The target is a strain normal to the plane of -0.616 % for HfSe2 (CdI2 type), within 0.060 %. The setting to vary is the biaxial strain in the (0001) plane. Each run uses PBE+D3(BJ) in GPAW. We can run the calculation at -1.6, -0.8, +0.8 and +1.6 %, and at no other setting.

The first run is at -1.6 %. It gives 0.589 %. The value so far is too high. We know that a crystal that is stretched in a plane usually gets thinner across it. The next setting is therefore +0.8 %. It gives -0.319 %.

Draw a straight line through the last two points. It meets the target near +1.59 %. At +1.6 %, the closest setting, we get -0.654 %. This is within the tolerance. The search ends.